Target: a surface energy of 0.30 J/m², within 0.01 J/m². Candidates: 14 films that contain gallium. Method: PBE in VASP, one candidate per run. For each candidate, the mean nearest-neighbour distance from earlier calculations is as follows:

| candidate | crystal structure | film | mean nearest-neighbour distance (Å) |
|---|---|---|---|
| Al2GaAs2P(100) | I-4m2 | 6.0 Å | 2.420 |
| Al2Ga2AsP3(010) | Cm | 3.9 Å | 2.322 |
| Ga4As3P(11-20) | R3m | 4.0 Å | 2.389 |
| AlGa2As2N(100) | I-4m2 | 5.7 Å | 2.216 |
| AlGa4SbAs4(100) | Imm2 | 8.3 Å | 2.493 |
| GaIn3Sb4(010) | Cm | 9.3 Å | 2.778 |
| GaAlSb2(010) | Cm | 11.2 Å | 2.768 |
| GaSb(110) | P4/mmm | 11.6 Å | 2.841 |
| Al2Ga3As5(11-20) | R3m | 8.1 Å | 2.466 |
| Ga2In3(100) | I4/mmm | 3.4 Å | 3.047 |
| AlGa2Sb2As(100) | Imm2 | 4.3 Å | 2.548 |
| Ga2PN(11-20) | R3m | 5.3 Å | 2.030 |
| AlGaIn2As4(010) | Cm | 6.3 Å | 2.529 |
| Al2GaSb2As(100) | Imm2 | 6.4 Å | 2.551 |

For films that contain gallium, earlier results show mean nearest-neighbour distance and surface energy mostly moving in opposite directions. A larger mean nearest-neighbour distance therefore points to a lower surface energy.

The search starts with Ga2PN(11-20), which gives 0.65 J/m².

Too high, so the search moves to a larger mean nearest-neighbour distance and takes GaAlSb2(010) (2.768 Å), which yields 0.30 J/m².

The search ends here. This crystal meets the target of 0.30 J/m².